This search looks for the pressure that gives Rb2KNb3O9 (P3m1) a volume per atom of 13.109 Å³, with a tolerance of 0.050 Å³. All runs use r2SCAN in VASP 6.6.1. The available settings are limited to 0, 3, 6 and 12 GPa.

A first calculation at 0 GPa yields 13.472 Å³. It is known that pressure lowers the volume per atom. The value so far being too high, 6 GPa was chosen next and gave 12.859 Å³.

A linear estimate points to roughly 3.6 GPa, so the next run is at the nearest setting, 3 GPa. It gives 13.134 Å³. The value is close enough to the target, so no further run is needed. The search took three runs.